Tuning the volume per atom of AlCuO2 (R-3m) by share of Al replaced by La

The target is a volume per atom of 10.22 Å³ for AlCuO2 (R-3m), with a tolerance of 0.40 Å³. The setting varied is share of Al replaced by La, and each point is calculated with SevenNet-l3i5 in SevenNet. Calculations are available only at 0, 33.3, 66.7 and 100 %.

At 100 %, the first calculation yields 18.33 Å³. Since the first run, at the extreme setting, came out too high, the search can only move in one direction. 66.7 % comes next and gives 15.18 Å³. A straight line through the last two runs reaches the target at about 14 %. The nearest available setting is 0 %, which gives 10.22 Å³. This meets the target within the tolerance, which ends the search.